# Screening crystals that contain strontium by band gap

Which of 10 crystals that contain strontium has a band gap of 3.8 eV, within 0.3 eV? We calculate the band gap for one candidate at a time, with PBEsol in Quantum ESPRESSO. Earlier calculations give the formation energy of each candidate:

```
candidate    structure  formation energy (eV/atom)
SrTiZnNi2         Amm2                        0.01
SrZnSO            Cmcm                       -1.85
Sr4ZrHf3O12       P4/m                       -3.46
Ba2SrF6          P-3m1                       -3.90
SrMgHfPbO6        Pmm2                       -2.34
BaSr3Cu4O8          Cm                       -1.76
SrAl2Te4          I422                       -0.80
SrCN2             R-3m                       -0.91
BaSrF4          P4/nmm                       -3.96
SrPdO2          P4/mmm                       -1.67
```

Among crystals that contain strontium, a higher formation energy mostly goes with a smaller band gap, according to earlier results. This helps us choose. Candidate one is BaSrF4, and its band gap is 6.7 eV. Since the value is too high, the next candidate has a higher formation energy: SrMgHfPbO6 with -2.34 eV/atom, giving 1.4 eV. Draw a straight line through the last two results: it reaches the target at a formation energy of about -3.07 eV/atom. Among those left, Sr4ZrHf3O12 with -3.46 eV/atom is nearest. Its result is 4.0 eV. So this is the crystal we wanted, found after three runs.